Using r2SCAN in the unnamed plane-wave code, we look for the share of N replaced by As at which GaN (zinc blende) reaches a lattice parameter a of 5.086 Å, allowing 0.060 Å either way. Only a fixed set of settings is available for runs, namely 0, 25, 50, 75 and 100 %.

At 25 %, the first calculation gives 4.800 Å. That falls short of the target. To see which way to go we need a second run, at 0 %, and it gives 4.498 Å. A linear estimate based on the last two runs lands at about 49 %. The run at the nearest setting, 50 %, gives 5.085 Å. With that, the result is inside the tolerance and no further runs are needed.

Below is the complete run log for this search, in the order the runs were made.

```
share replaced (%),a (Å)
25,4.800
0,4.498
50,5.085
```